Which of 11 crystals of three elements has a volume per atom of 10.4 Å³, within 0.9 Å³? The volume per atom is calculated with PBE in VASP, one candidate at a time. The mean atomic mass of each candidate is already known:

```
candidate          mean atomic mass (u)
Tb2PbF (P4/mmm)                  136.01
Ga2Ge2Se3 (P3m1)                  74.52
ZnBe4Te (P4mm)                    38.17
Nb2PtSe5 (P3m1)                   96.97
Si3SnO8 (Cmmm)                    27.58
GeSnTe3 (R-3)                    114.83
Sn4SeS3 (I4/mmm)                  81.25
Ga2PdS2 (P4/mmm)                  62.00
NbPO4 (F-43m)                     31.31
ZrIn2Se3 (P4/mmm)                 92.96
Nd3BeCl (Pm-3m)                   95.44
```

Earlier results for crystals of three elements show that those with a higher mean atomic mass mostly have a larger volume per atom. This guides the choice here.

1. Calculated first, Sn4SeS3 has a volume per atom of 25.8 Å³.
2. The result exceeds the target, so the search moves to a lower mean atomic mass: Si3SnO8 (27.58 u) yields 9.1 Å³.
3. The last two results, on a straight line, call for a mean atomic mass near 31.76 u. NbPO4 comes closest with 31.31 u and gives 9.9 Å³.

That matches the target of 10.4 Å³, so this is the crystal sought. The search ends after three runs.